Task: among 15 crystals that contain titanium, find one with a density of 4.79 g/cm³ to within 0.10 g/cm³. Candidates are calculated one after another with rigid-ion Morse in LAMMPS 22 Jul 2025.

The candidates with their known mean atomic mass:

| candidate | structure | mean atomic mass (u) |
|---|---|---|
| TiSi3O8 | P-4m2 | 22 |
| TiGe3O8 | P3m1 | 33 |
| Mg4ZrTiO8 | C2/m | 26 |
| Sc2Ti2O7 | C2/m | 27 |
| Ti3SiO8 | R-3 | 25 |
| BaCa3Ti4O12 | Im-3m | 32 |
| Mg2ZrTiO6 | Fm-3m | 28 |
| SrCaZrTiO6 | P4/n | 36 |
| TiO2 | P4_12_12 | 27 |
| TiO2 | P3_221 | 27 |
| Mg2TiO4 | Imma | 23 |
| Ca3ZrTi2O9 | P-3m1 | 30 |
| TiSi2SnO8 | Cmmm | 29 |
| TiMnO3 | Imma | 30 |
| Zr2TiSiO8 | Cmmm | 32 |

Earlier work on crystals that contain titanium suggests a rule of thumb: where the mean atomic mass is higher, the density is mostly higher too. We follow it here. We started with TiO2 (P3_221). Its density comes out at 2.30 g/cm³. Too low, so we chose SrCaZrTiO6, with a higher mean atomic mass of 36 u. It gives 4.75 g/cm³. So this crystal is the one the search was after. Done after two runs.